Picking a crystal by maximum zone-centre phonon frequency without LO shift from among crystals that contain sulfur

Which of these 12 crystals that contain sulfur has a maximum zone-centre phonon frequency without LO shift of 292 cm⁻¹? We accept anything within 9 cm⁻¹ and check candidates one by one with r2SCAN+D3(BJ) calculations in the unnamed code. Each candidate's mean nearest-neighbour distance is already known from earlier calculations, and the table collects them:

| candidate | structure | mean nearest-neighbour distance (Å) |
|---|---|---|
| LiCuS | half-Heusler | 2.3729 |
| ZnCu2SiS4 | Pmn2_1 | 2.1894 |
| SnS2 | Fd-3m | 2.5685 |
| TaMoSe2S2 | P-6m2 | 2.4945 |
| SiS2 | I-42d | 2.1331 |
| Nb3SeS5 | R3 | 2.4802 |
| InS | R3m | 2.5206 |
| H10C14SNO | P2_1/c | 1.1736 |
| AlCuS2 | I-42d | 2.2639 |
| Mg4CdSe4S | Imm2 | 2.5355 |
| HfS2 | Fd-3m | 2.5417 |
| GaInS3 | Cmc2_1 | 2.3273 |

We can use a trend from earlier results: among crystals that contain sulfur, when the mean nearest-neighbour distance goes up, the maximum zone-centre phonon frequency without LO shift mostly goes down. So when the maximum zone-centre phonon frequency without LO shift should be lower, we pick a candidate whose mean nearest-neighbour distance is larger. We start with ZnCu2SiS4, and its maximum zone-centre phonon frequency without LO shift comes out as 526 cm⁻¹. Too high. AlCuS2, whose mean nearest-neighbour distance is 2.2639 Å, is larger in mean nearest-neighbour distance and gives 452 cm⁻¹. The result exceeds the target. The next choice, GaInS3, has a larger mean nearest-neighbour distance of 2.3273 Å and gives 394 cm⁻¹. The result exceeds the target, so a larger mean nearest-neighbour distance is needed. LiCuS has 2.3729 Å and gives 397 cm⁻¹. LiCuS doesn't follow the rule of thumb, since its result lies further from the target. So there is more to it than the mean nearest-neighbour distance. To bring the value down, we need a larger mean nearest-neighbour distance. Nb3SeS5 has 2.4802 Å and gives 393 cm⁻¹. The result exceeds the target, so a larger mean nearest-neighbour distance is needed. InS has 2.5206 Å and gives 296 cm⁻¹. This result is close enough to 292 cm⁻¹, which makes it the crystal we were after.